Finding the pressure that gives GaAs (zinc blende) a chosen lattice parameter a

At what pressure does the lattice parameter a of GaAs (zinc blende) come to 5.618 Å, give or take 0.003 Å? This search answers the question with r2SCAN calculations run in VASP. Runs are available at 0, 1, 2 and 3 GPa and at no other settings.

The search opens with a run at 0 GPa, which gives 5.667 Å.

The value obtained so far is too high. Since pressure usually shortens the lattice parameters, the next run uses 2 GPa, which gives 5.619 Å.

That is within the tolerance, and the search stops here, after two runs in total.